At which biaxial strain in the (001) plane does the density of NiS2 (Pa-3) reach 4.744 g/cm³, within 0.007 g/cm³? PBEsol calculations in VASP answer this. The answer is limited to the computed settings, which are -1, 0, +1 and +2 %.

The first run, at 0 %, gives 4.849 g/cm³. The last result is too high. As stretching a crystal usually lowers its density, the next candidate is +1 %, whose run gives 4.800 g/cm³. Drawing a straight line through the last two runs puts the target near +2.1 %. The closest available setting is +2 %, which gives 4.745 g/cm³. The result lies within the tolerance, and the search stops here.